**Finding the biaxial strain in the (001) plane that gives InAgBi2 (Immm) the wanted density**

Calculations with CP2K at the PBE level are employed to determine the biaxial strain in the (001) plane at which the density of InAgBi2 (Immm) equals 9.21 g/cm³ within 0.01 g/cm³. In practice this question can only be addressed at -2, -1, 0, +1 and +2 %, since these are the only settings at which runs are possible.

The search begins at 0 %, where the result is 9.15 g/cm³. The result so far was too low, and since stretching a crystal usually lowers its density, the next run used -1 %, which gave 9.21 g/cm³. The result is therefore close enough to the target, and the search concluded after two runs.